Which of the 11 crystals of space group I4/mmm reaches a maximum zone-centre phonon frequency without LO shift of 555.2 cm⁻¹, within 20.0 cm⁻¹? We answer this by calculating candidates one at a time with PBEsol in VASP.

For each candidate, the mean nearest-neighbour distance is known from previous calculations, as listed below.

| candidate | mean nearest-neighbour distance (Å) |
|---|---|
| Sc2AlInN4 | 2.14 |
| Cu3BrCl2 | 2.45 |
| Al7Ni | 2.70 |
| NiRu2Si6 | 2.38 |
| RbN2 | 1.73 |
| Pb3TeSe2 | 3.05 |
| Re2Pb | 2.70 |
| Cd3Te2Se | 2.87 |
| AlHg3 | 2.98 |
| TaMo2 | 2.73 |
| InPd3 | 2.77 |

A useful guide comes from earlier results for crystals of space group I4/mmm: where the mean nearest-neighbour distance is larger, the maximum zone-centre phonon frequency without LO shift is mostly lower. The search begins with NiRu2Si6, with a maximum zone-centre phonon frequency without LO shift of 387.0 cm⁻¹. Too low. We therefore moved to a smaller mean nearest-neighbour distance and took Sc2AlInN4, with 2.14 Å. It yields 556.9 cm⁻¹. That matches the target of 555.2 cm⁻¹ within the tolerance, and the search ends after two runs.